Determination of the biaxial strain in the (001) plane at which ZrPtSi (Pnma) attains a prescribed mean nearest-neighbour distance

At which biaxial strain in the (001) plane does the mean nearest-neighbour distance of ZrPtSi (Pnma) come to 2.5667 Å, within 0.0010 Å? Calculations with PET-OMAD-S, carried out in UPET, are used to answer this. Calculations can be carried out only at the following settings: 0, +0.75, +1.5 and +2.25 %.

A first run is made at 0 %. It gives 2.5633 Å. The current value is too low. It is known that stretching a crystal usually moves its atoms apart, so the search continues with +0.75 %, which yields 2.5692 Å. The search ends without a setting that reaches 2.5667 Å within the tolerance. Between the neighbouring settings 0 % and +0.75 % the target is crossed, but neither result is close enough. Of the two, +0.75 % comes closest with 2.5692 Å. Interpolating linearly gives about +0.43 %.